**Longitudinal speed of sound across crystals of space group Pmm2: search for a target value**

Using VASP with PBEsol, candidates from 13 crystals of space group Pmm2 are calculated one by one until one has a longitudinal speed of sound of 5.284 km/s within 0.100 km/s. For guidance, the known mean atomic mass of each candidate appears in the following table.

| candidate | mean atomic mass (u) |
|---|---|
| Sc3Al2InN6 | 32 |
| Si7Ge | 34 |
| Ga4SbAsP2 | 67 |
| Si7Sn | 39 |
| Re3Mo | 164 |
| Al8BiAs7 | 59 |
| MnFe3 | 56 |
| MgZn5Se6 | 69 |
| Zn3CdTe3Se | 96 |
| HfTi2VN4 | 48 |
| Si3PbC4 | 42 |
| Al4Sb3P | 63 |
| Al6Sb3AsP2 | 55 |

Earlier results for crystals of space group Pmm2 show that those with a higher mean atomic mass mostly have a lower longitudinal speed of sound. This guides the choice.

The first candidate is Si7Ge, and its longitudinal speed of sound comes out as 7.906 km/s.

Since the result exceeds the target, Zn3CdTe3Se follows, with a higher mean atomic mass of 96 u, and yields 3.736 km/s.

Drawing a straight line through the last two points suggests a mean atomic mass of roughly 73 u, so MgZn5Se6 (69 u) is next. It gives 4.410 km/s.

Too low. Turning to a lower mean atomic mass, the next candidate is HfTi2VN4 (48 u), which gives 7.811 km/s.

From the last two results, a straight line points to a mean atomic mass near 64 u. Running Al4Sb3P, at 63 u, gives 5.122 km/s.

Linear estimate: a mean atomic mass near 62 u. The closest remaining candidate is Al8BiAs7 at 59 u, which yields 5.315 km/s.

The search ends here, after six runs: this crystal meets the target, 5.284 km/s.